Task: find which of 8 crystals of space group C2/c has a band gap of 3.110 eV, within 0.100 eV. The band gap is calculated for one candidate at a time, with r2SCAN in VASP. Structures were not relaxed in these runs. They had been relaxed earlier with PBE.

For every candidate, the mean atomic mass is known in advance. It is given below.

```
candidate  mean atomic mass (u)
ZnGeO3                    37.20
Ta2O5                     63.13
Hf2TiN3                   74.48
KBiO2                     70.02
AgSbS2                    73.44
BiSbO4                    65.79
ZrTa2C3                   81.53
AuSbS2                    95.71
```

The choice follows a trend seen in earlier results. For crystals of space group C2/c, those with a higher mean atomic mass mostly have a smaller band gap. Run 1 is Ta2O5. The band gap comes out at 3.484 eV. Too high. Next is a crystal with a higher mean atomic mass: KBiO2, at 70.02 u. It gives 2.209 eV. The last two results, on a straight line, point to a mean atomic mass of about 65.15 u. BiSbO4 (65.79 u) is nearest and gives 2.935 eV. Summary after three runs: the wanted crystal should have a mean atomic mass from 63.13 u to 65.79 u. This estimate comes from the results and the search rule. No remaining candidate fits the interval. The best result was 2.935 eV, for BiSbO4.